Question: at which strain along [001] under uniaxial stress does the density of WO3 (ReO3 type) reach 7.265 g/cm³, within 0.010 g/cm³? Calculations with LDA in GPAW are used to answer it. Only the following settings can be checked: -1.6, -0.8, 0, +0.8 and +1.6 %.

Run 1 was made at 0 % and gave 7.221 g/cm³.

At this stage the value is too low. Given that stretching a crystal usually lowers its density, -1.6 % is the setting to try. It returns 7.321 g/cm³.

A straight line through the last two runs reaches the target at about -0.70 %. The nearest available setting is -0.8 %, which gives 7.271 g/cm³.

Since this is within tolerance, the search ends after three runs.